Searching crystals of space group Cm that contain phosphorus for a wanted Young's modulus

The task was to find a crystal with a Young's modulus of 87.97 GPa, within 2.00 GPa, among 12 crystals of space group Cm that contain phosphorus. Calculations used MACE-MPA-0+D3(BJ) in MACE 0.3.16, one crystal after another. The volume per atom of every candidate was already known from earlier calculations. Here they are.

| candidate | volume per atom (Å³) |
|---|---|
| Al6Sb5P | 27.1 |
| Ga3In3AsP5 | 23.5 |
| Al2GaAs2P | 21.9 |
| Ga3In3Sb4AsP | 28.9 |
| In3AsPN | 22.4 |
| Al3In3Sb3As2P | 27.7 |
| Al5InAs5P | 23.1 |
| Al8AsP7 | 20.4 |
| Zn3In3As2PTe3 | 28.0 |
| Al3Ga3P5N | 18.5 |
| In6SbAsP4 | 27.5 |
| Al3In3Sb2As2P2 | 26.1 |

Among crystals of space group Cm that contain phosphorus, a larger volume per atom had mostly gone with a lower Young's modulus in earlier results. We used this to choose.

The search began with Al3Ga3P5N, which gave 102.50 GPa. The result was above the target. We chose Al8AsP7, whose volume per atom was larger at 20.4 Å³. It gave 112.74 GPa. Al8AsP7 did not follow the rule. Its result moved away from the target. Volume per atom alone did not decide the outcome. We continued. Since the value exceeds the target, the next candidate should have a larger volume per atom. The calculation for Ga3In3AsP5, whose volume per atom is 23.5 Å³, gives 88.17 GPa. That result lay within the tolerance. This was the crystal looked for, found after three runs.